Among 9 crystals that contain gallium, I am looking for one with a band gap of 1.09 eV, within 0.10 eV. I calculate the band gap one candidate at a time with r2SCAN in VASP 6.6.1. I start from earlier calculations, which give the mean nearest-neighbour distance for every candidate:

| candidate | structure | mean nearest-neighbour distance (Å) |
|---|---|---|
| Ga2BAs3 | P3m1 | 2.2633 |
| Zn2GaCuTe4 | I-42m | 2.6036 |
| AlGaIn4P6 | Cm | 2.4676 |
| Ga2In2Te3Se | Pmm2 | 2.9165 |
| Li2Ga2TeS3 | C2 | 2.3697 |
| GaIr2Ge | P2_1/c | 2.5027 |
| GaB4N5 | R3m | 1.5690 |
| Al4GaP5 | Imm2 | 2.3671 |
| TiGa | CsCl type | 2.7290 |

Among crystals that contain gallium, earlier results show that a larger mean nearest-neighbour distance mostly goes with a smaller band gap. I let this guide which candidate to try.

Starting with Ga2In2Te3Se, I get 0.00 eV for the band gap. Since the result is too low, I moved to Zn2GaCuTe4, whose mean nearest-neighbour distance is smaller at 2.6036 Å. The result is 1.13 eV. This crystal meets the target of 1.09 eV, and I stopped the search here.